This section finds the biaxial strain in the (0001) plane at which the density of WMoSe4 (P-6m2) comes to 8.62 g/cm³, within 0.02 g/cm³, using calculations with LDA in GPAW 26.7.0. Calculations are available only at -1, 0, +1 and +2 %.

The search begins at +1 %, which gives 8.37 g/cm³. So far the value is too low. It is known that stretching a crystal usually lowers its density, and this points to −1 % as the next setting. The calculation there gives 8.62 g/cm³. This meets the target of 8.62 g/cm³ within the tolerance, which ends the search.